### Screening crystals of two elements for a chosen volume per atom

Question: which of the 11 crystals of two elements has a volume per atom of 13.44 Å³, within 0.80 Å³? I calculate the volume per atom with BLYP+D4 in VASP 6.6.1, one candidate at a time. The candidates with their known mean atomic mass:

\begin{tabular}{lrr}
\hline
candidate & structure & mean atomic mass (u) \\
\hline
WC & rock salt & 97.93 \\
CuI & zinc blende & 95.22 \\
TaS2 & CdI2 type & 81.69 \\
CuPd & CsCl type & 84.98 \\
InTe & rock salt & 121.21 \\
CdF2 & fluorite & 50.14 \\
MoTe2 & P6\_3/mmc & 117.05 \\
Al2O3 & P-3m1 & 20.39 \\
MgS & rock salt & 28.18 \\
CdSe & wurtzite & 95.69 \\
FeI2 & CdI2 type & 103.21 \\
\hline
\end{tabular}

Earlier results for crystals of two elements show that those with a higher mean atomic mass mostly have a larger volume per atom. I use this to choose the next candidate. The first crystal I calculate is InTe, with a volume per atom of 30.95 Å³. The result is too high. Next is CdF2, with a mean atomic mass of 50.14 u, which is lower. It gives 13.69 Å³. This is the crystal I was looking for, and the search ends after two runs.